Calculations with PBE in VASP were used to find the biaxial strain in the (110) plane that brought the in-plane stress of Hf3TiCN3 (P4mm) to -14.2 GPa, within 1.0 GPa. Settings available for the runs: -2, -1, +1 and +2 %. Nothing in between could be run.

A first calculation at +2 % gave 10.3 GPa. Result too high. Because more stretching needs more tensile stress, the search moved to +1 %, which returned 5.6 GPa.

Still short of the target after a step in the right direction, so the setting was moved on to -2 %. Result: -13.8 GPa. The result lay within the tolerance, so the search stopped there.